**Targeting a given maximum instantaneous d-shell moment within crystals of two elements**

Among 13 crystals of two elements, we seek one whose maximum instantaneous d-shell moment is 1.705 μB within 0.020 μB, calculating candidates one by one with PBEsol+DMFT in w2dynamics. Before these calculations, the geometries were relaxed with r2SCAN. The DMFT results are for the paramagnetic state at 600 K. For each candidate, the maximum lasting d-shell moment is known from earlier calculations and appears in the following table.

| candidate | max. lasting moment of a d shell (μB) |
|---|---|
| Ti3Ir (Pm-3n) | 0.199 |
| CoGe2 (fluorite) | 0.071 |
| CoPt3 (Cu3Au type) | 1.760 |
| Ti2Cu (I4/mmm) | 0.096 |
| TiS2 (Pca2_1) | 0.000 |
| AgRu (CsCl type) | 0.534 |
| Nb2S5 (C2/m) | 0.000 |
| In3Fe (P4_2/mnm) | 0.409 |
| TaNi (P4/nmm) | 0.035 |
| MoP2 (C2/m) | 0.062 |
| IrMo3 (Pm-3n) | 0.153 |
| Ni3Ru (Cu3Au type) | 0.459 |
| CrB (Cmcm) | 0.216 |

For crystals of two elements, earlier results link a larger maximum lasting d-shell moment with a larger maximum instantaneous d-shell moment in most cases, which indicates where to look next. TaNi comes first and gives 1.041 μB. With the result below the target, the search moves to a larger maximum lasting d-shell moment and takes CoPt3 (1.760 μB), which gives 1.977 μB. Since the result exceeds the target, the next choice is AgRu, whose maximum lasting d-shell moment of 0.534 μB is smaller. It yields 1.697 μB. The search therefore ends here, with this crystal as the one sought.